With SevenNet-0 in SevenNet, the Young's modulus of 11 crystals of space group R3 is calculated in turn to find one within 5.00 GPa of 40.69 GPa. Known values of formation energy from earlier calculations:

```
candidate,formation energy (eV/atom)
Ni4Si3Ge,-0.3862
HfZn2SnO6,-2.1145
MgZnSn2O6,-1.8397
Cd2GeSnO6,-1.4617
GaInSn2O6,-1.4866
NaH6SeO6F,-1.1317
MgZnGe2O6,-1.8800
AlIn3O6,-1.9074
LiTi2InO6,-2.5867
Mg2Zn3CdO6,-1.7878
MgZnSi2O6,-2.4486
```

Among crystals of space group R3, a higher formation energy mostly goes with lower values of Young's modulus, according to earlier results. The search uses this.

The first result, for LiTi2InO6, is 145.08 GPa.

The value is too high, so GaInSn2O6 is tried next for its higher formation energy of -1.4866 eV/atom. It gives 122.83 GPa.

This is more than the target, which points toward a higher formation energy. NaH6SeO6F, with -1.1317 eV/atom, gives 42.92 GPa.

This crystal is the one looked for, found after three runs.